Using ABINIT with PBE, we change the biaxial strain in the (111) plane for PbSe (rock salt) until its volume per atom lies within 0.020 Å³ of 29.836 Å³. Runs can be done only at -1.5, -1, -0.5 and 0 %.

A first calculation at 0 % yields 29.993 Å³. The value so far is too high. Since stretching a crystal usually gives it more volume, the next setting is -1 %, which gives 29.690 Å³. A straight line through the last two runs reaches the target near -0.52 %. The nearest available setting is -0.5 %, which gives 29.841 Å³. That meets the target 29.836 Å³ within the tolerance. Search complete after three runs.